The goal is to find the biaxial strain in the (10-10) plane that gives Si3Ge7 (R3m) a volume per atom of 24.10 Å³, within 0.05 Å³. Calculations with GFN1-xTB in tblite 0.8.0 are used for this. The calculations can only be done at -1.6, -0.8, 0, +0.8 and +1.6 %.

A first run is made at 0 %. It gives 23.62 Å³.

So far the result is too low. Since stretching a crystal usually gives it more volume, the next setting should be +0.8 %. The run with +0.8 % gives 23.86 Å³.

A linear estimate from the last two runs puts the target near +1.60 %. The closest setting I can use is +1.6 %. The result there is 24.11 Å³.

The result matches 24.10 Å³ within the tolerance. So the search stops after three runs.